We ask which of 14 crystals of three elements has an effective hole mass of 0.845 mₑ, within 0.090 mₑ. The effective hole mass is calculated with optB88-vdW in VASP 6.6.1, one candidate at a time. The crystal structures entering these calculations had been relaxed with PBEsol in a prior step.

Earlier calculations provide the minimum direct gap for all of the candidates, summarised in the table that follows.

| candidate | structure | minimum direct gap (eV) |
|---|---|---|
| MgCdSe2 | P3m1 | 1.3 |
| NaNbS2 | P6_3/mmc | 1.4 |
| Hf2GeO6 | P-3m1 | 2.3 |
| Zn6Te5Se | P3m1 | 0.7 |
| Ti3SiO8 | C2/m | 1.5 |
| ZnCdSe2 | P3m1 | 0.7 |
| ZnSnO3 | R-3 | 1.6 |
| SiCO4 | C222_1 | 6.5 |
| Al5In3P8 | Cm | 1.7 |
| AlIn3P4 | P-43m | 1.2 |
| Ce2SnO6 | P-3m1 | 1.6 |
| VCu3S4 | P-43m | 1.4 |
| Hf3SiO8 | C2/m | 2.8 |
| MgSnO3 | R-3 | 3.0 |

Among crystals of three elements, a larger minimum direct gap has mostly gone together with a larger effective hole mass in earlier results, and the search makes use of this.

The search starts with ZnCdSe2, whose effective hole mass is found to be 0.198 mₑ. That falls short of the target, which points to a larger minimum direct gap. The next candidate is Al5In3P8 (1.7 eV), and it yields 0.301 mₑ. As the value is too low, the next candidate should have a larger minimum direct gap. For Hf2GeO6, with 2.3 eV, the calculation gives 1.020 mₑ. The search can be summarised briefly. Its guiding rule and the values found so far indicate a minimum direct gap between 1.7 eV and 2.3 eV for the wanted crystal. No candidate left to try has a value in that window, and so the search concludes without a result. Across the three runs, the value nearest the mark was 1.020 mₑ, obtained for Hf2GeO6.